Calculations with PBE in CP2K 2026.2 seek the biaxial strain in the (001) plane at which the volume per atom of InBSb2 (P-4m2) equals 27.48 Å³, within 0.07 Å³. The possible settings are -2, -1, 0, +1 and +2 %. Values between them were not calculated.

The search starts at 0 %. This gives 26.88 Å³.

So far the value was too low. The search moved to +2 % because stretching a crystal usually gives it more volume. This run gave 27.52 Å³. This is close enough to the target. The search took two runs in all.